Search over pressure for Hf2Ti3SiCN3 (Imm2). Target mean nearest-neighbour distance: 2.147 Å within 0.001 Å. Each run is a PBE calculation in CP2K. The available settings are 0, 1.5, 3, 4.5 and 6 GPa. No others can be run.

Starting point: 4.5 GPa. Result: 2.144 Å.

The result is too low. From physics, pressure usually brings the atoms closer together. That points to 1.5 GPa as the next setting. 1.5 GPa gives 2.151 Å.

A straight line through the last two runs reaches the target at about 3.2 GPa. The nearest available setting is 3 GPa. It gives 2.147 Å.

The target was 2.147 Å. This result is within the tolerance. No further runs are needed.